This section shows how the biaxial strain in the (100) plane needed for a volume per atom of 30.1 Å³ in Al2Ga2InSb5 (Imm2) can be found by calculation. We accept a deviation of 0.1 Å³ and use PBE+D3(BJ) in SIESTA 5.4.2. In the present case, a calculation can be run at -2, -1, 0, +1 and +2 % only.

At 0 %, the calculated value is 30.5 Å³. Our result is too high, and we use what is known to decide the next step. As stretching a crystal usually gives it more volume, the appropriate setting is -2 %. With it we obtain 29.7 Å³.

The last two runs define a straight line, which crosses the target at approximately -1.0 %. At the nearest available setting, -1 %, we obtain 30.1 Å³. At -1 % we obtain 30.1 Å³, which is within the tolerance. The search is complete after three runs.